Determination of the biaxial strain in the (001) plane at which TaWMo2P4 (Pmm2) attains a specified in-plane stress

A value of the biaxial strain in the (001) plane is sought for which TaWMo2P4 (Pmm2) has an in-plane stress of 3.06 GPa, within 0.70 GPa. The in-plane stress is calculated with PBE using VASP. The available settings are restricted to -1.6, -0.8, +0.8 and +1.6 %.

The initial run is carried out at +1.6 % and gives 6.76 GPa. The current value being too high, the next setting is taken on the side indicated by the fact that more stretching needs more tensile stress. At +0.8 %, 3.47 GPa is found. The tolerance is met, and no further runs are needed. In all, two runs were made.